# Searching among crystals that contain indium for a prescribed Debye temperature

The question here is which of 10 crystals that contain indium has a Debye temperature of 372 K, within 10 K. The Debye temperature is calculated with MACE-MPA-0 in MACE, for one candidate at a time.

For each of the candidates, the mean nearest-neighbour distance has been determined in previous calculations. The values are as follows.

| candidate | structure | mean nearest-neighbour distance (Å) |
|---|---|---|
| AlGa2In2SbAs4 | Cm | 2.539 |
| GaIn2Te3 | Immm | 3.074 |
| AlGa4InN6 | Cm | 1.955 |
| InCuSnO4 | Imma | 2.075 |
| ScAlInN3 | Cc | 1.979 |
| InSn3 | I-42d | 3.063 |
| ScAl2InS6 | R3 | 2.455 |
| AlGaIn2Sb4 | Pmm2 | 2.736 |
| AlInCu2O5 | P6_3/mmc | 1.968 |
| In4B2Sb3As3 | C2 | 2.373 |

Earlier results for crystals that contain indium show that those with a larger mean nearest-neighbour distance mostly have a lower Debye temperature. This guides the choice among the candidates.

The first candidate is ScAlInN3, whose Debye temperature comes out as 472 K. The value is above the target, and the next candidate is therefore In4B2Sb3As3, whose mean nearest-neighbour distance of 2.373 Å is larger. Its result is 206 K. On a linear estimate from the last two results, the target corresponds to a mean nearest-neighbour distance of roughly 2.127 Å. The closest remaining candidate is InCuSnO4, at 2.075 Å, which yields 291 K. The search ends after three runs without a crystal that meets the requirement. Both the values obtained and the guiding rule indicate that a mean nearest-neighbour distance between 1.979 Å and 2.075 Å would be needed, yet no untried candidate has a mean nearest-neighbour distance in that range. Of the crystals examined, InCuSnO4 came nearest, with 291 K.